Among 8 crystals that contain germanium, a crystal with an elastic constant C11 of 43 GPa ± 10 GPa is sought. Candidates are calculated one after another using the chgnet package at the CHGNet 0.3.0 level. The table below lists the volume per atom of the candidates, as determined in earlier calculations.

| candidate | structure | volume per atom (Å³) |
|---|---|---|
| Ni3GeS4O | P-6m2 | 15.382 |
| CoGe | CsCl type | 12.220 |
| SiGe | rock salt | 17.503 |
| GeO2 | P4_2/mnm | 9.740 |
| ZrHfGeO6 | P3m1 | 10.602 |
| ZnGeP2 | I-42d | 20.520 |
| Ca2TiGeO6 | P4/mmm | 11.339 |
| CsGeBr3 | cubic perovskite | 35.123 |

Earlier results for crystals that contain germanium show that those with a larger volume per atom mostly have a lower elastic constant C11. This is used to guide the choice of candidates.

Ca2TiGeO6 was calculated first and yielded 324 GPa.

To bring the value down, the search moved to a larger volume per atom: CsGeBr3, with 35.123 Å³, gave 28 GPa.

Being below the target, the result points to a smaller volume per atom. For ZnGeP2 (volume per atom 20.520 Å³), the calculation gave 74 GPa.

After three runs, the search was concluded. According to the guiding rule and the values computed so far, a suitable crystal would be expected to have a volume per atom in the range from 20.520 Å³ to 35.123 Å³. None of the remaining candidates lies in this range. Of the crystals examined, CsGeBr3 came closest, with 28 GPa.